The question for GaAlP2 (P3m1) is at which biaxial strain in the (0001) plane its density reaches 3.259 g/cm³, within 0.010 g/cm³. We are answering it with PBE calculations in Quantum ESPRESSO 7.5. We can carry out the calculations at -2, -1, 0, +1 and +2 %, and at no other settings.

Starting from 0 %, we get 3.162 g/cm³. So far the result is too low. Since stretching a crystal usually lowers its density, we moved to -2 % next, and that gave 3.263 g/cm³.

That result falls inside the tolerance, which completes the search. Between the runs, the value would hit exactly 3.259 g/cm³ at roughly -1.92 %, going by interpolation.